Here the thickness of a film with (110) faces is varied until the calculated band gap of BN (zinc blende) lies within 0.020 eV of 4.005 eV. All runs use HSE06@PBE in GPAW. The structures used here were relaxed beforehand with r2SCAN, a separate method from the one used for the properties. Runs are possible only at the following settings: 3.8, 7.6, 11.5 and 15.3 Å.

Starting at 7.6 Å, the workflow obtains 3.941 eV. The value lies below the target. Since one run alone does not reveal the direction, a second run is made at 11.5 Å, which gives 3.959 eV.

Since the last change helped but fell short, the setting is pushed further to 15.3 Å. The result there is 4.005 eV. This result lies within the tolerance around the target of 4.005 eV, so the search stops here after three runs.